Problem: at which strain along [1-100] under uniaxial stress does the minimum direct gap of W4Se7S (P3m1) reach 0.99 eV, within 0.01 eV? Calculations with TASK in GPAW 26.7.0 answer this. The crystal structures had been relaxed with PBE+D3(BJ) beforehand. Runs can be carried out at 0, +1.2, +2.4 and +3.6 % and at no other setting.

First run: 0 %, result 1.20 eV.

The first run, made at the end of the available range, gave too high a value. This leaves the settings on one side only. Of these, +1.2 % is next, and it yields 1.14 eV.

A line through the last two points meets the target at about +4.2 %. The run at +3.6 %, the nearest setting, yields 0.99 eV.

The deviation from the target 0.99 eV is within the tolerance. The search ends here.

For reference, the runs are tabulated here in the order in which they were carried out.

```
strain (%)  minimum direct gap (eV)
0                              1.20
1.2                            1.14
3.6                            0.99
```